The strain along [1-100] under uniaxial stress that brings GaAlN2 (P3m1) to a chosen volume per atom

At what strain along [1-100] under uniaxial stress does the volume per atom of GaAlN2 (P3m1) reach 10.700 Å³, within 0.004 Å³? Calculations with LDA in SIESTA answer the question. The calculations could be run only at -1.5, -1, -0.5 and 0 %.

The first run, at -1.5 %, gives 10.620 Å³.

A known effect guides the next step: stretching a crystal usually gives it more volume. The value so far is too low. So the search moves to -1 %. That run gives 10.647 Å³.

A straight line through the last two runs reaches the target at about -0.02 %. The nearest available setting is 0 %, which gives 10.701 Å³.

That counts as a match for 10.700 Å³. The search stops after three runs.